## Selecting a crystal with a target effective hole mass from crystals that contain arsenic

We searched 14 crystals that contain arsenic for a crystal whose effective hole mass equals 0.08 mₑ to within 0.01 mₑ, calculating one candidate at a time with PBE in GPAW 26.7.0. The table below gives the minimum direct gap for each candidate, as obtained in previous calculations.

```
candidate           minimum direct gap (eV)
AlBSbAs (R3m)                           1.1
AlGa3AsP3 (R3m)                         1.4
Al2GaAsP2 (I-4m2)                       1.7
Ga3As2P (P3m1)                          0.5
AlGa2SbAs2 (Cm)                         0.4
PbSbAsO6 (P312)                         2.4
Ca5As3H (P6_3/mcm)                      0.6
Al2GaAsP2 (Cm)                          1.6
Al5As2P3 (Imm2)                         1.5
Al2InSbAs2 (I-4m2)                      0.5
Al4As3P (I-42m)                         1.5
Al5Sb2As3 (C2)                          1.4
AlB2As3 (Imm2)                          0.8
Al5Sb2As3 (Imm2)                        0.8
```

For crystals that contain arsenic, previous results indicated that a larger minimum direct gap was mostly accompanied by a larger effective hole mass. This trend was used to choose the next candidate.

The first candidate was Al2GaAsP2 (I-4m2), for which the effective hole mass came out as 0.25 mₑ. The result was too high, so a crystal with a smaller minimum direct gap was chosen next: AlBSbAs, with a minimum direct gap of 1.1 eV. It gave 0.20 mₑ. The value was above the target. A crystal with a smaller minimum direct gap, Ca5As3H at 0.6 eV, was calculated next and yielded 0.19 mₑ. The next candidate, AlGa2SbAs2, was chosen for its smaller minimum direct gap of 0.4 eV, because the previous value was too high. It gave 0.07 mₑ. This value agreed with the target of 0.08 mₑ within the tolerance, and the crystal was taken as the one sought.